Which strain along [001] under uniaxial stress gives Zr2HfTiN4 (C2/m) a volume per atom of 11.155 Å³, within 0.008 Å³, is determined here by calculations with PBEsol in Quantum ESPRESSO. Runs could be performed at -1, 0, +1 and +2 % and at no other settings.

To begin with, a run at -1 % gives 11.057 Å³. The value so far was too low. Since stretching a crystal usually gives it more volume, the next run moved to +1 %, which gave 11.159 Å³. The result falls within the tolerance, which concluded the search. Interpolating between the runs places the exact value of 11.155 Å³ at about +0.92 %.